We sought the pressure at which the minimum direct gap of K3Sb (P6_3/mmc) reaches 1.448 eV, within 0.020 eV. The minimum direct gap was calculated with HSE06 in PySCF. All structures were first relaxed with r2SCAN. Only 0, 1.5, 3 and 4.5 GPa are available as settings for the runs.

At 0 GPa, the result is 0.947 eV. The first run, at one end of the range of settings, gave a value below the target. All remaining settings lay on one side of it. We therefore ran 1.5 GPa next, which gave 1.161 eV. A straight line through the last two runs points to about 3.5 GPa. The run at 3 GPa, the nearest setting, gives 1.319 eV. A straight line through the last two runs reaches the target at about 4.2 GPa. The nearest available setting is 4.5 GPa, which gives 1.445 eV. The search stops here, since the result matches 1.448 eV within the tolerance.

The table summarizes the runs described above in chronological order.

```
pressure (GPa)  minimum direct gap (eV)
0                                 0.947
1.5                               1.161
3                                 1.319
4.5                               1.445
```